We look for the thickness of a film with (110) faces at which ScAlN2 (P4/mmm) has a mean nearest-neighbour distance of 2.10 Å. A deviation of up to 0.01 Å is accepted. Each run is a PBEsol calculation with the unnamed code. The list of possible settings is fixed: 4.3, 8.6, 12.9 and 17.2 Å. Runs at other settings are not possible.

The search begins at 12.9 Å, with a result of 2.08 Å. We are below the target. With one point the direction is unclear, so the next run is at 4.3 Å. It yields 2.04 Å.

The last step went the wrong way. The next run is on the other side, at 17.2 Å. It gives 2.10 Å. That is close enough to 2.10 Å. We stop after three runs.

The table below lists every run described above, in the order it was made.

```
thickness (Å)  mean nearest-neighbour distance (Å)
12.9                                          2.08
4.3                                           2.04
17.2                                          2.10
```